The question is at which thickness of a film with (100) faces the mean nearest-neighbour distance of Y2Sc2InN5 (C2/m) reaches 2.110 Å, within 0.006 Å. It is answered by PET-OMat-S+D3(BJ) calculations in UPET. The runs are restricted to 4.7, 9.4, 14.1 and 18.8 Å.

The search is started at 18.8 Å, where 2.228 Å results. Too high a value was returned by the first run, made at an extreme setting. This left settings on a single side, of which 14.1 Å was taken next. It gave 2.208 Å. The value moved toward the target without reaching it. Going further, to 4.7 Å, gives 2.108 Å. Since the tolerance is satisfied, the search stops at this point, after three runs.

All runs described above are listed in the table below, in the order in which they were carried out.

```
thickness (Å)  mean nearest-neighbour distance (Å)
18.8                                         2.228
14.1                                         2.208
4.7                                          2.108
```